This part of the data set looks for a crystal among 9 films that contain lithium whose ionisation energy is 6.0 eV, to within 0.1 eV. Candidates are calculated one after the other with PBEsol in GPAW 26.7.0. Structural relaxation was done in a separate, earlier step with PBE, and the values here were computed on the resulting structures.

For each candidate, the band gap is already available from earlier calculations and is collected in the table that follows.

```
candidate       crystal structure                     film  band gap (eV)
LiCl(10-10)                     –  14 Å, Cl at the surface          5.665
LiBeAs(100)                     –   9 Å, Li at the surface          1.052
NaLiC2(100)                  Imm2                    6.1 Å          3.300
LiYNCl(11-20)                 R3m                    7.0 Å          2.033
NaLiSe(110)                     –  10 Å, Li at the surface          2.228
LiCuO(110)                 I4/mmm                   12.0 Å          1.585
LiO2(001)                    Pnnm                    5.3 Å          0.364
LiMgP(10-10)                P-62m                   11.3 Å          0.550
Li4Cl3F(10-10)                  –   14 Å, F at the surface          5.700
```

For films that contain lithium, earlier results show that the band gap and the ionisation energy mostly rise together, with a larger band gap usually meaning a higher ionisation energy. This pattern guided which candidates were tried.

A first calculation, for LiCuO(110), returns 4.0 eV. To bring the value up, the search turns to NaLiC2(100), which has a larger band gap of 3.300 eV. Its result is 5.0 eV. That result is too low, so the next candidate is a crystal with a larger band gap: LiCl(10-10), whose band gap is 5.665 eV. It gives 7.5 eV. The search therefore closed without finding a suitable crystal. Both the rule that guided it and the values obtained so far suggest a band gap between 3.300 eV and 5.665 eV, yet none of the candidates still untried lies within those bounds. The value for NaLiC2(100), 5.0 eV, was the closest one reached.